We search 10 crystals of two elements for one with an elastic constant C11 of 148.2 GPa, give or take 10.0 GPa, running PET-OMAD-S in UPET 0.3.1 for one candidate at a time.

Earlier calculations supply the volume per atom of the candidates. They appear in the following table.

```
candidate             volume per atom (Å³)
CaZn5 (P6/mmm)                      16.694
TiP (rock salt)                     14.969
Ba3Ge2 (P4_32_12)                   32.887
ZnSe2 (Pa-3)                        20.236
SiGe7 (P-43m)                       22.375
AgIr3 (P4/mmm)                      14.695
SnC (zinc blende)                   15.941
Na2Te (antifluorite)                31.800
K2Se (antifluorite)                 36.759
LuH2 (fluorite)                     10.233
```

Among crystals of two elements, a larger volume per atom mostly goes with a lower elastic constant C11, according to earlier results. The search uses this to pick candidates.

Starting candidate SnC. Result: 198.8 GPa. The result lies above the target. Next is ZnSe2, whose volume per atom is larger (20.236 Å³), and it yields 93.0 GPa. A straight line through the last two results puts the target at a volume per atom of about 17.995 Å³. Of the candidates left, CaZn5 comes nearest (16.694 Å³) and gives 111.3 GPa. The search stops here after three runs. The results so far and the search rule put the wanted volume per atom between 15.941 Å³ and 16.694 Å³, but none of the untried candidates falls in that range. The closest result is 111.3 GPa for CaZn5.